**Search among crystals of the Cu3Au type for a target maximum zone-centre phonon frequency without LO shift**

Which of 12 crystals of the Cu3Au type has a maximum zone-centre phonon frequency without LO shift of 270 cm⁻¹, within 6 cm⁻¹? To answer this, I calculated the maximum zone-centre phonon frequency without LO shift of one candidate after another with PBEsol in VASP 6.6.1. From earlier calculations, I have the following values of mean nearest-neighbour distance for the candidates.

| candidate | mean nearest-neighbour distance (Å) |
|---|---|
| NaBi3 | 3.4545 |
| PdPt3 | 2.7598 |
| Co3W | 2.5099 |
| HfAl3 | 2.8679 |
| GaNi3 | 2.4954 |
| InNi3 | 2.6050 |
| AlNi3 | 2.4882 |
| GaAg3 | 2.8506 |
| LuPt3 | 2.8371 |
| Pd3Sn | 2.8102 |
| VZn3 | 2.6626 |
| MgPd3 | 2.7613 |

To choose among the candidates, I relied on earlier results for crystals of the Cu3Au type: in these, the maximum zone-centre phonon frequency without LO shift is mostly lower where the mean nearest-neighbour distance is larger.

The maximum zone-centre phonon frequency without LO shift of InNi3, the first candidate, is 257 cm⁻¹.

Since the result falls short of the target, the next candidate has a smaller mean nearest-neighbour distance. I took Co3W (2.5099 Å) and obtained 266 cm⁻¹.

That is within the tolerance of the target, and I stopped the search at this crystal.